Our target is a volume per atom of 23.522 Å³, within 0.300 Å³, among 10 crystals that contain sulfur. Candidates are calculated one at a time with PET-MAD-S 1.6 in UPET.

The mean atomic mass is already known for every candidate and is listed below.

```
candidate,structure,mean atomic mass (u)
Zn2HgTe2S,P3m1,103.1
NaBiS2,I4_1/amd,74.0
Zn4HgS5,R3m,62.2
TaCu3Se2S2,Cmm2,74.2
K2VAgS4,Fddd,45.7
BaNiS2,P4/nmm,65.0
TeS2,P4_32_12,63.9
Mg2Ge2SeC2S,Fmm2,41.1
Zn2PbSeS2,P3m1,80.2
Hg5Te4S,I4/mmm,154.5
```

Among crystals that contain sulfur, a higher mean atomic mass has mostly gone together with a larger volume per atom in earlier results. This trend guides which candidate we try next. Calculating Zn2PbSeS2 first, we find a volume per atom of 24.951 Å³. The value lies above the target, so we move to BaNiS2, whose lower mean atomic mass of 65.0 u should help. It gives 21.607 Å³. Following a straight line through the previous two results, the target lies at a mean atomic mass of about 73.7 u. We therefore take NaBiS2, whose mean atomic mass of 74.0 u is closest among the rest, and obtain 23.379 Å³. This is within the tolerance of the target value, so this crystal is the one we were looking for, found after three runs.